Worked exercise: using r2SCAN in the unnamed code, determine the biaxial strain in the (0001) plane for which the phonon-limited resistivity at 300 K of TiB2 (P6/mmm) equals 4.97 μΩ cm to within 0.10 μΩ cm. Only the settings -4.5, -3, -1.5 and 0 % can be computed. Intermediate values are not available.

The first run, at 0 %, gives 6.88 μΩ cm. The opening run, at an extreme setting, gave too high a value. That leaves settings on a single side. Next is -3 %, with a result of 4.98 μΩ cm. We are within the tolerance, so the search is complete.